I wanted to find out which of 15 sheets that contain hafnium had an ionisation energy of 5.53 eV, within 0.03 eV. The candidates were calculated one at a time with PBE+D3(BJ) in GPAW.

Before the search, the mean nearest-neighbour distance of each candidate was collected from earlier calculations:

```
candidate                       form  mean nearest-neighbour distance (Å)
ZrHfSe3S                    2 layers                                2.608
Zr2HfSe6                single layer                                2.677
HfS3                        2 layers                                2.343
ZrHfSeS3                single layer                                2.567
ZrHf3S8                     2 layers                                2.544
ZrHf4S10                single layer                                2.547
ZrHf3Se3S5              single layer                                2.577
HfSe2        turned 180°, Se over Se                                2.691
Hf3Se2S4                    2 layers                                2.566
HfSnS4                  single layer                                2.554
ZrHf3Se7S                   2 layers                                2.639
ZrHf4Se10                   2 layers                                2.672
HfSn2SeS5                   2 layers                                2.578
HfPt2S6                 single layer                                2.424
ZrHf2Ti2S10             single layer                                2.464
```

For sheets that contain hafnium, earlier results had shown that a larger mean nearest-neighbour distance mostly went with a lower ionisation energy. The next candidate was chosen with this in mind.

For the first candidate, ZrHf3Se3S5, the ionisation energy was 5.84 eV. To bring the value down, a candidate with a larger mean nearest-neighbour distance was needed. The choice was Zr2HfSe6, at 2.677 Å, and its result was 5.51 eV. Since this was close enough to 5.53 eV, this crystal was the one looked for and the search ended after two runs.